Among 13 crystals of four elements, the search looks for an effective electron mass of 0.043 mₑ, allowing 0.010 mₑ. Each candidate is calculated separately with PBE+D3 in CP2K 2026.2. The crystal structures were relaxed beforehand with PBE.

Known values of the minimum direct gap, from previous calculations, for all candidates:

| candidate | minimum direct gap (eV) |
|---|---|
| Li2MgSi2O6 (R-3) | 3.9 |
| ZnHgPbTe3 (P3m1) | 0.5 |
| Al6GaAs6N (Imm2) | 1.0 |
| Li16Sb2N8O (R-3) | 2.6 |
| Cs2NaAuCl6 (I4/mmm) | 1.1 |
| Cs2CaZnBr6 (Fm-3m) | 2.4 |
| Zn2GeSnN4 (Pc) | 0.8 |
| ZnHgSnTe3 (P3m1) | 0.4 |
| Al6GaSbAs6 (Imm2) | 1.0 |
| Bi3SbTe5Se (Cm) | 0.5 |
| Rb6AlGaO6 (Cm) | 2.4 |
| MgZnHgTe3 (P3m1) | 0.3 |
| Li2ZnCdP2 (R3m) | 0.8 |

The search is guided by earlier results for crystals of four elements, in which a larger minimum direct gap mostly came with a larger effective electron mass.

Run 1: Al6GaSbAs6, with an effective electron mass of 0.103 mₑ. Above target, so the next candidate is Zn2GeSnN4, with a smaller minimum direct gap of 0.8 eV. It gives 0.105 mₑ. The result for Zn2GeSnN4 moved away from the target, against the rule of thumb. The minimum direct gap alone does not decide the outcome. The search continues. Since the value is above the target, the search moves to a smaller minimum direct gap. ZnHgPbTe3, at 0.5 eV, yields 0.125 mₑ. Contrary to the rule of thumb, ZnHgPbTe3 lies further from the target. Factors other than the minimum direct gap play a part. The search goes on. Since the value is above the target, the search moves to a smaller minimum direct gap. MgZnHgTe3, at 0.3 eV, yields 0.040 mₑ. This crystal is the one sought, and the search stops after four runs.